SevenNet-0 calculations in SevenNet 0.13.0 are used to find the biaxial strain in the (001) plane at which the volume per atom of SnSiO4 (Cmmm) equals 9.989 Å³ to within 0.030 Å³. Runs are available at -2, -1, 0, +1 and +2 % and at no other settings.

We begin at 0 % and obtain 10.236 Å³. The value obtained so far is too high. Since stretching a crystal usually gives it more volume, the next run uses -2 %, which gives 9.987 Å³. With this result inside the tolerance, we stop after two runs.